### Screening crystals that contain calcium for a target mean nearest-neighbour distance

Which of 12 crystals that contain calcium has a mean nearest-neighbour distance of 2.131 Å, within 0.040 Å? I calculate the mean nearest-neighbour distance candidate by candidate with SCAN in VASP.

I use the known mean atomic mass of each candidate, given in this table:

```
candidate	mean atomic mass (u)
CaPd2 (cubic Laves)	84.3
CaSn3 (Cu3Au type)	99.1
CaCo2S4 (spinel)	40.9
CaSnO3 (cubic perovskite)	41.4
CaPd2Ge2 (I4/mmm)	79.6
CaNi2As2 (I4/mmm)	61.5
Ca2TiPbO6 (Fm-3m)	43.1
CaCl2 (Pnnm)	37.0
Ca2Mg4Se3S3 (P2/m)	42.5
CaMg2Se3 (P-3m1)	54.3
Ba2CaMoO6 (Fm-3m)	50.7
Sr2CaTe3 (P-3m1)	99.7
```

Among crystals that contain calcium, a higher mean atomic mass has mostly gone with a larger mean nearest-neighbour distance in earlier results. I let this guide my choice. Run 1: CaPd2Ge2, with a mean nearest-neighbour distance of 2.644 Å. Too high. The next candidate has a lower mean atomic mass: Ba2CaMoO6 (50.7 u). The result is 2.168 Å. That matches the target of 2.131 Å within the tolerance, and I stop after two runs.